# Maximum zone-centre phonon frequency without LO shift target across crystals that contain silver

Goal: among 9 crystals that contain silver, find one with a maximum zone-centre phonon frequency without LO shift of 405.82 cm⁻¹, within 30.00 cm⁻¹. Maximum zone-centre phonon frequency without LO shift is calculated one candidate at a time with MACE-MPA-0+D3(BJ) in MACE.

Volume per atom of the candidates, from earlier calculations:

\begin{tabular}{lr}
\hline
candidate & volume per atom (Å³) \\
\hline
Cs3AgO (P6\_3/mmc) & 37.83 \\
Ag2ICl (P4mm) & 24.92 \\
Ag2HgSiTe3Se (Cm) & 29.59 \\
InAgS2 (I-42d) & 24.35 \\
AgAuBr2O8 (R3m) & 26.73 \\
NbAgS3 (R3c) & 19.74 \\
Cs2Ag2SiGeO6 (C2) & 18.11 \\
AgAsBr4 (C2/m) & 28.12 \\
AgSO3 (P2\_1/m) & 12.99 \\
\hline
\end{tabular}

Earlier results on crystals that contain silver show a trend: where volume per atom is larger, maximum zone-centre phonon frequency without LO shift is mostly lower. Candidates are chosen with this in mind.

The first crystal calculated is Ag2ICl, with a maximum zone-centre phonon frequency without LO shift of 162.98 cm⁻¹.

This lies below the target. A crystal with a smaller volume per atom is tried next: NbAgS3, at 19.74 Å³. The result is 390.25 cm⁻¹.

This crystal meets the target within tolerance. The search stops here.